# Pressure needed for a chosen lattice parameter a in TiS2 (R-3m)

The aim here is to find the pressure at which TiS2 (R-3m) has a lattice parameter a of 3.3770 Å, give or take 0.0030 Å. Each run uses BEEF-vdW in VASP. The available settings are limited to 0, 1, 2, 3 and 4 GPa.

The first run, at 0 GPa, gives 3.4287 Å. 1 GPa comes next, because the value is too high and pressure usually shortens the lattice parameters. This run gives 3.4101 Å. Drawing a straight line through the last two results puts the target near 2.8 GPa. We run the nearest available setting, 3 GPa, and get 3.3775 Å. This is close enough to 3.3770 Å, and the search ends.